The target is a volume per atom of 22.717 Å³ for Pt4PbBi2Sb (Pmm2), with a tolerance of 0.040 Å³. The setting to be varied is the biaxial strain in the (001) plane. All runs use PBE in VASP 6.6.1. Calculations are available only at the following settings: -1.5, 0, +1.5 and +3 %.

We begin at 0 %. The result is 23.001 Å³.
So far the result is too high. It is known that stretching a crystal usually gives it more volume. The search therefore moves to -1.5 %. The value there is 22.729 Å³.
This is within the tolerance. No further run is needed.